The task is to find which of 9 films that contain zirconium has a density of states near the Fermi level of 0.684 states/eV per atom, within 0.030 states/eV per atom. The density of states near the Fermi level is calculated with PBEsol in the unnamed plane-wave code, one candidate at a time.

Previous calculations provide the mean nearest-neighbour distance for all candidates. They are shown in the table that follows.

| candidate | crystal structure | film | mean nearest-neighbour distance (Å) |
|---|---|---|---|
| ZrVC2(10-10) | R-3m | 5.4 Å | 1.99 |
| Zr4AgAu(110) | P4/mmm | 6.9 Å | 2.89 |
| ZrMn2(10-10) | P6_3/mmc | 8.4 Å | 2.55 |
| ZrV2CN2(11-20) | P3m1 | 4.5 Å | 1.99 |
| ScZr3Hf4Si8(001) | – | 12 Å, Sc at the surface | 2.54 |
| Zr2InC(10-10) | P6_3/mmc | 8.7 Å | 2.44 |
| ZrN(10-10) | NiAs type | 8.2 Å | 2.22 |
| Zr2HfN3(010) | Immm | 9.1 Å | 2.19 |
| ZrHfTiN3(11-20) | P3m1 | 6.3 Å | 2.07 |

The choice is guided by what earlier results show for films that contain zirconium: a larger mean nearest-neighbour distance usually comes with a higher density of states near the Fermi level. The first candidate is Zr4AgAu(110), whose density of states near the Fermi level comes out as 1.573 states/eV per atom. This is too high, so the next candidate should have a smaller mean nearest-neighbour distance: ZrN(10-10), with a mean nearest-neighbour distance of 2.22 Å. It gives 0.383 states/eV per atom. The two latest results, taken on a straight line, point to a mean nearest-neighbour distance of roughly 2.39 Å. We choose Zr2InC(10-10), whose mean nearest-neighbour distance of 2.44 Å is the nearest remaining, and obtain 0.691 states/eV per atom. This crystal is therefore the one we were looking for.